**Thickness of a film with (11-20) faces required for a target minimum direct gap in MgZn3Se2S2 (P3m1)**

The target is a minimum direct gap of 2.842 eV for MgZn3Se2S2 (P3m1), within 0.020 eV, and the setting to be found is the thickness of a film with (11-20) faces. All runs use r2SCAN+D3(BJ)-ATM in the unnamed plane-wave code. The structures used here come from an earlier relaxation with PBE. Only the settings 4, 6, 8 and 10 Å can be used for the calculations.

A first run at 4 Å gives 3.343 eV.

The starting setting sat at the edge of what is available, and the value it produced is too high. That leaves only settings on one side. Running 8 Å next gives 2.842 eV.

That result is close enough to 2.842 eV, and the search stops.